A worked search: maximum zone-centre phonon frequency without LO shift across crystals of space group Imm2 that contain oxygen

We have 10 crystals of space group Imm2 that contain oxygen. We want one with a maximum zone-centre phonon frequency without LO shift of 702 cm⁻¹, give or take 10 cm⁻¹. Each candidate is calculated in turn, using MACE-MPA-0 in MACE 0.3.16. From earlier calculations, we have the following values of bulk modulus.

| candidate | bulk modulus (GPa) |
|---|---|
| HfTiPb2O6 | 116.08 |
| NbIrRu2O8 | 236.82 |
| HfTi2WO8 | 185.51 |
| Zn4CuO5 | 122.74 |
| Na2La2Sb2O | 48.17 |
| Zn3SeO2 | 94.13 |
| Zn6CuO7 | 124.52 |
| CaRu2PbO6 | 156.67 |
| TiSi2GeO8 | 239.24 |
| Zn3CdSn2O8 | 134.79 |

Among crystals of space group Imm2 that contain oxygen, a higher bulk modulus mostly goes with a higher maximum zone-centre phonon frequency without LO shift. This guides our choice.

1. We start with Zn3SeO2. The result is 425 cm⁻¹.
2. Since the value is too low, a crystal with a higher bulk modulus is chosen next. This is HfTi2WO8, with 185.51 GPa, and it gives 698 cm⁻¹.

This crystal meets the target, 702 cm⁻¹, and we stop after two runs.